Our goal here: a density of 9.017 g/cm³ for CoCu (P3m1), within 0.010 g/cm³, by choosing the right biaxial strain in the (0001) plane. All runs are done with PBE in VASP. Calculations are limited to this set: -1, -0.5, 0, +0.5 and +1 %.

Starting at +0.5 %, we obtain 8.824 g/cm³. It helps to remember that stretching a crystal usually lowers its density. Our value is too low, so 0 % is the next setting on the right side, and it gives 8.886 g/cm³. Fitting a straight line to the last two points gives about -1.06 %. The closest setting we can use is -1 %, with a result of 9.012 g/cm³. That falls within the tolerance, so the search is finished.